Searching among crystals that contain selenium for a given maximum zone-centre phonon frequency without LO shift

Among 11 crystals that contain selenium, the aim was to find one with a maximum zone-centre phonon frequency without LO shift of 360 cm⁻¹, within 9 cm⁻¹. Each candidate was calculated separately with PET-OMAD-S in UPET 0.3.1. For each candidate, the mean nearest-neighbour distance was known from earlier calculations. The values were as follows.

```
candidate           mean nearest-neighbour distance (Å)
Zn3Cd3HgSe7 (R3m)                                 2.511
Sn3Te2Se (I4/mmm)                                 3.027
Cd2HgSe2S (Imm2)                                  2.586
SnPb4Se5 (I4/mmm)                                 3.017
Be4Te3Se (P-4m2)                                  2.366
Sn2SeS (R-3m)                                     2.901
Hg3Te2Se (P3m1)                                   2.737
MgIn4CdSe8 (F-43m)                                2.652
Cd6Te3Se2S (Pm)                                   2.642
AlWSe4 (Cmmm)                                     2.466
AlCuSe2 (I-42d)                                   2.396
```

The choice was guided by earlier results for crystals that contain selenium, in which a larger mean nearest-neighbour distance was mostly found together with a lower maximum zone-centre phonon frequency without LO shift. I started with Zn3Cd3HgSe7, which gave 228 cm⁻¹. Because the result was too low, the search turned to a smaller mean nearest-neighbour distance. Be4Te3Se, with a mean nearest-neighbour distance of 2.366 Å, gave 558 cm⁻¹. A linear estimate from the last two results placed the target at a mean nearest-neighbour distance of about 2.453 Å. The nearest candidate left was AlWSe4 (2.466 Å), which gave 363 cm⁻¹. The result was within the tolerance, so this crystal was the one looked for.